Identification of a crystal with a given minimum direct gap among crystals that contain nitrogen

Among 15 crystals that contain nitrogen, one with a minimum direct gap of 1.7 eV, within 0.1 eV, was sought. The minimum direct gap was calculated for one candidate at a time with VASP at the r2SCAN level. The geometries used were obtained from a preceding relaxation with PBEsol.

For all candidates, the mean atomic mass was known beforehand. The values are given below.

| candidate | structure | mean atomic mass (u) |
|---|---|---|
| HfSi4GeN8 | Pm | 34 |
| YSc3Ga3N7 | R3m | 38 |
| SiGeN2O | Cm | 29 |
| Y3ScSi6N8O6 | Cm | 29 |
| Lu3Te3N | P-62m | 132 |
| SiGe5N8 | I-4 | 36 |
| ScGaAsN | P3m1 | 51 |
| Ga2InN3 | Cm | 49 |
| Y2ScInN4 | P2/m | 49 |
| AlGa2BN4 | Pm | 29 |
| Al5GaN6 | P31m | 24 |
| AlGa2N3 | P3m1 | 35 |
| ScAl4BN6 | P3m1 | 21 |
| SiGe3Sn2N8 | C2/m | 43 |
| Sc2AlN3 | P-3m1 | 26 |

Earlier results for crystals that contain nitrogen show that those with a higher mean atomic mass mostly have a smaller minimum direct gap. This is used to guide the choice of candidates.

For SiGe3Sn2N8, calculated first, the result was 1.4 eV. The value falls short of the target. Accordingly, SiGe5N8, whose mean atomic mass is lower at 36 u, was calculated next and yielded 2.9 eV. Drawing a straight line through the previous two results pointed to a mean atomic mass of about 42 u. Among those left, YSc3Ga3N7 (38 u) was closest. Its result was 1.7 eV. The target of 1.7 eV is thus met within the tolerance, and the search is concluded after three runs.